## Finding the share of Se replaced by S that gives Zn2AlAgSe4 (I-42m) the wanted band gap

At which share of Se replaced by S does the band gap of Zn2AlAgSe4 (I-42m) come to 2.61 eV, within 0.04 eV? Calculations with HSE06 in VASP 6.6.1 answer this. Before these calculations, the structures had been relaxed with another method, r2SCAN. Keep in mind that calculations are possible at 0, 25, 50, 75 and 100 % only.

The first run, at 0 %, gives 2.23 eV. Since the starting setting was an extreme one and its result came out too low, the search can only move in one direction. Trying 25 % gives 2.43 eV.

A straight line through the last two runs reaches the target at about 47 %. The nearest available setting is 50 %, which gives 2.60 eV. With this, the result is within the tolerance and we stop after three runs.